# Locating a crystal with a specified band gap among crystals of four elements

Of 14 crystals of four elements, the aim was to identify one with a band gap of 3.176 eV, to within 0.100 eV. The band gap was obtained with evGW0@PBEsol in VASP, candidate by candidate. Before these calculations, the structures had been relaxed using r2SCAN. For all candidates, the mean atomic mass had already been established. It is listed below.

| candidate | structure | mean atomic mass (u) |
|---|---|---|
| Ga2InAs2P | Imm2 | 72.5 |
| AgGeBO4 | I-4 | 36.5 |
| AgSiBO4 | I-4 | 30.1 |
| ZnGa2SiN4 | I-42m | 36.1 |
| Ba2HfTiO6 | P4/mmm | 59.7 |
| Be2AlCuS4 | I-42m | 29.6 |
| K2BiSbO4 | C2 | 59.1 |
| Si2GeSnO8 | Pm | 31.3 |
| AlGaTeS2 | Cc | 57.7 |
| Ga2BAs2P | Imm2 | 55.2 |
| ZnGa2SnN4 | I-42m | 47.4 |
| Zn2AlAgS4 | I-42m | 49.2 |
| Ba2ZrTiO6 | P4/mmm | 51.0 |
| Sr2ZrTiO6 | P4/mmm | 41.0 |

In selecting candidates, I relied on the trend found earlier for crystals of four elements: those with a higher mean atomic mass mostly showed a smaller band gap. First, ZnGa2SiN4 was calculated, with a result of 4.207 eV. Since the result was too high, the next candidate was chosen with a higher mean atomic mass. This was Zn2AlAgS4 (49.2 u), which gave 3.205 eV. This crystal therefore matched the target of 3.176 eV, and the search was complete after two runs.